Target: a volume per atom of 14.3 Å³, within 0.8 Å³, among 13 crystals of space group I4/mmm that contain oxygen. Each candidate is calculated in turn using SevenNet-l3i5+D3(BJ) in SevenNet 0.13.0. Known values of mean atomic mass for all candidates are as follows.

```
candidate,mean atomic mass (u)
K2Na2I2O,56
Na2La2Si3O10,33
Li2MgSb2O7,33
SrO2,40
Sr4P2O,61
Na2La2Sn3O10,49
Sr4Sb2O,87
Hf2N2O,80
Sr4Bi2O,112
Sr4As2O,74
Bi2SeO2,106
Zr4HfO10,47
La2TeO2,87
```

For crystals of space group I4/mmm that contain oxygen, earlier data link a higher mean atomic mass to a larger volume per atom in most cases, and this steers the selection.

1. Starting with Sr4Sb2O, the calculated volume per atom is 29.8 Å³.
2. The last result is too high, so a crystal with a lower mean atomic mass comes next: Na2La2Si3O10, at 33 u. It gives 10.6 Å³.
3. By a linear estimate, the target corresponds to a mean atomic mass of about 43 u. Of the remaining candidates, SrO2 is closest at 40 u. Its result is 14.0 Å³.

The result is close enough to the target, and the search among crystals stops here.